For Ga2SbAs (P-4m2) we are looking for the biaxial strain in the (100) plane that gives a mean nearest-neighbour distance of 2.499 Å, with a tolerance of 0.003 Å. The calculations use LDA in GPAW 26.7.0. Keep in mind that runs are possible only at -3, -1.5, 0, +1.5 and +3 %, and at no other setting.

At +1.5 %, our first calculation comes out at 2.532 Å. The result is too high. It helps to recall that stretching a crystal usually moves its atoms apart. Following that, we try -1.5 %, which gives 2.497 Å. Close enough, so no further runs are needed. An interpolation between the runs suggests that exactly 2.499 Å is reached at about -1.33 %.